Crystals of space group Pmmm that contain platinum screened for net spin moment per atom

Which of 10 crystals of space group Pmmm that contain platinum has a net spin moment per atom of 1.07 μB within 0.03 μB? Candidates are calculated one after the other with PBE in FLEUR MaX-R8.1. Geometry relaxation had been carried out with PBEsol and was not repeated here. Values of density of states near the Fermi level for each candidate, from earlier calculations, are listed below.

| candidate | DOS within 0.2 eV of the Fermi level (states/eV per atom) |
|---|---|
| CoNiPdPt | 1.33 |
| Fe3Ni3Pt2 | 0.68 |
| CoNiCuPt | 1.26 |
| FeNiPdPt | 0.83 |
| Fe2Ni3Pt3 | 0.84 |
| Fe2Ni2PdPt3 | 0.84 |
| AlFePtRh | 0.75 |
| MnNiPdPt | 0.88 |
| Mn2FePt3 | 0.89 |
| CoNiPtRu | 1.55 |

Earlier results show that net spin moments per atom of crystals of space group Pmmm that contain platinum mostly fall as their densities of states near the Fermi level rise. The choice of candidates follows this. CoNiPtRu is calculated first and gives 0.69 μB. Too low. Moving to a lower density of states near the Fermi level, the next run is CoNiCuPt (density of states near the Fermi level 1.26 states/eV per atom), with a result of 0.71 μB. The result falls short of the target. The next candidate has a lower density of states near the Fermi level: Mn2FePt3 (0.89 states/eV per atom), which gives 1.89 μB. The three runs completed do not yield the wanted crystal. Taken together with the search rule, they bound its density of states near the Fermi level between 0.89 states/eV per atom and 1.26 states/eV per atom. None of the candidates not yet computed has a density of states near the Fermi level in that interval, so the search stops here. The closest result was CoNiCuPt's, at 0.71 μB.